Which of the crystals of four elements reaches the wanted effective electron mass

Task: among 11 crystals of four elements, find one whose effective electron mass is 0.09 mₑ, within 0.02 mₑ. The effective electron mass comes from revTPSS calculations in VASP, done one at a time.

For each candidate, the band gap is already known from previous calculations. The table lists these values.

| candidate | structure | band gap (eV) |
|---|---|---|
| CaMoPb2O6 | Fm-3m | 1.74 |
| YScB2S6 | R-3 | 1.83 |
| AlGaIn2P4 | I-4 | 1.57 |
| MgZn2Hg2S5 | Imm2 | 1.14 |
| Al2Ga2InSb5 | Cm | 0.62 |
| SiGeSn2O8 | Imm2 | 1.67 |
| Hf2SiGeO8 | I-4m2 | 4.95 |
| AlIn2BO6 | R32 | 2.24 |
| Ca2MgP2O8 | R-3m | 4.96 |
| Zn2CdHg2S5 | Imm2 | 0.70 |
| TiGe4SnO12 | C2 | 3.25 |

The search relies on a trend seen in earlier results for crystals of four elements. Those with a larger band gap mostly have a larger effective electron mass. AlIn2BO6 is calculated first. The result is 0.31 mₑ. Too high. The search moves to a smaller band gap and takes MgZn2Hg2S5 (1.14 eV). Its result is 0.14 mₑ. A straight line through the last two results puts the target at a band gap of about 0.82 eV. Of the remaining candidates, Zn2CdHg2S5 comes nearest, with 0.70 eV, and gives 0.10 mₑ. This crystal is the one that was looked for, and the search ends after three runs.